## Screening crystals of two elements by density

Here 10 crystals of two elements are searched for a density of 3.4 g/cm³, within 0.2 g/cm³, with one candidate at a time calculated by PBEsol+SOC in the unnamed plane-wave code. The following table gives the known mean atomic mass of each candidate.

```
candidate             mean atomic mass (u)
PtS2 (CdI2 type)                        86
BaTe (rock salt)                       132
TiPt3 (Cu3Au type)                     158
ZrN (rock salt)                         53
SnTe (rock salt)                       123
MgSe (zinc blende)                      52
MoS2 (R3m)                              53
CdSe (wurtzite)                         96
AlN (wurtzite)                          20
Li2Se (antifluorite)                    31
```

Since earlier results for crystals of two elements show a higher mean atomic mass mostly going with a higher density, the candidates are chosen accordingly.

The first candidate is SnTe, and its density comes out as 6.6 g/cm³. That is too high, so a crystal with a lower mean atomic mass comes next: PtS2, whose mean atomic mass is 86 u. It gives 8.2 g/cm³. Against expectation, PtS2 led away from the target, so factors besides the mean atomic mass matter. The search continues nonetheless. With the result above the target, Li2Se is chosen for its lower mean atomic mass of 31 u. It gives 2.9 g/cm³. The value falls short, so the choice falls on a higher mean atomic mass: MgSe (52 u) yields 3.3 g/cm³. Since this is within the tolerance of the target value, this crystal is the one that was looked for, found after four runs.